## Choosing the shear strain between [100] and [001] at which BaSrZr2O6 (P4/mmm) attains a required band gap

We want the shear strain between [100] and [001] at which BaSrZr2O6 (P4/mmm) has a band gap of 2.941 eV, within 0.010 eV. To find it, runs are made with PBEsol in Quantum ESPRESSO. The choice of settings is limited to 0, +2.25, +4.5 and +6.75 %, and no further values can be calculated.

A first calculation at 0 % yields 3.229 eV.

With the first setting already at the limit of the range and its result too high, every remaining candidate lies on one side. Next in line is +2.25 %, with a result of 3.143 eV.

Drawing a straight line through the last two results, we expect the target at about +7.5 %. The nearest setting we can use is +6.75 %. It gives 2.939 eV.

Since this is close enough to 2.941 eV, the search ends at this point.